Volume per atom of Cs4Au6S5 (P31m) against strain along [0001] under uniaxial stress, aiming for a target value

We want the strain along [0001] under uniaxial stress that brings the volume per atom of Cs4Au6S5 (P31m) to 32.27 Å³, give or take 0.01 Å³. Calculations with PBEsol, run in the unnamed plane-wave code, are used to find it. The set-up allows 0, +0.5, +1 and +1.5 % only, so any answer has to come from one of these.

A first calculation at 0 % comes out at 32.21 Å³. +1 % was chosen next because stretching a crystal usually gives it more volume and the last value was too low. It comes out at 32.34 Å³.

Drawing a straight line through the last two points puts the target near +0.46 %. We run the nearest available setting, +0.5 %, and get 32.27 Å³. Inside the tolerance, so no further runs are needed. Three runs in all.